The mean nearest-neighbour distance of Ca2GeO4 (I4/mmm) should come to 1.935 Å, within 0.003 Å. The question is which pressure achieves this. Runs with r2SCAN in the unnamed plane-wave code are used to find out. Settings are fixed in advance. They are 0, 5, 10 and 15 GPa, and runs are possible at these only.

A first calculation at 0 GPa gives 1.984 Å. So far the result is too high. Since pressure usually brings the atoms closer together, the search moves to 5 GPa. That run gives 1.965 Å. The last two runs suggest, on a straight line, a setting of about 12.9 GPa. The nearest available one is 15 GPa. At 15 GPa, the value is 1.934 Å. This lies within the tolerance. The search took three runs.